The target is an ionisation energy of 4.848 eV ± 0.040 eV. Among 9 films that contain silicon, candidates are calculated one by one using HSE06@PBE (GPAW). Structural relaxation was performed with PBE before the property calculations. The band gap of the candidates, known from previous calculations, is listed below.

| candidate | crystal structure | film | band gap (eV) |
|---|---|---|---|
| HfSiC2(10-10) | P6_3mc | 8.8 Å | 1.2 |
| Y2Si3N4O3(100) | P-42_1m | 11.5 Å | 2.9 |
| Si2SO3(100) | – | 8 Å, S at the surface | 1.7 |
| SiGe4(001) | C2/m | 16.5 Å, H-capped | 1.4 |
| Si3Ge(001) | C2/m | 13.4 Å, H-capped | 1.6 |
| Mg2ZnSi3N6(010) | Cm | 4.6 Å | 2.3 |
| SiSnSeO3(100) | – | 9 Å, Se at the surface | 0.9 |
| MgSiN2(110) | I-42d | 8.2 Å | 3.8 |
| SiGe(100) | Pmma | 11.9 Å, H-capped | 1.6 |

Among films that contain silicon, previous calculations indicate that those with a larger band gap mostly have a higher ionisation energy, which is used to select the next candidate. The first candidate, Y2Si3N4O3(100), gives an ionisation energy of 5.363 eV. The next candidate, Si2SO3(100), has a smaller band gap of 1.7 eV, chosen because the last result was too high. Its result is 4.959 eV. A linear estimate in band gap gives about 1.4 eV. The best match left is SiGe4(001) (1.4 eV), with 4.902 eV. A straight line through the last two results places the target at a band gap of about 1.1 eV. The closest remaining candidate is HfSiC2(10-10) (1.2 eV), which gives 4.870 eV. As this result lies within tolerance of the target value, this crystal is the one sought.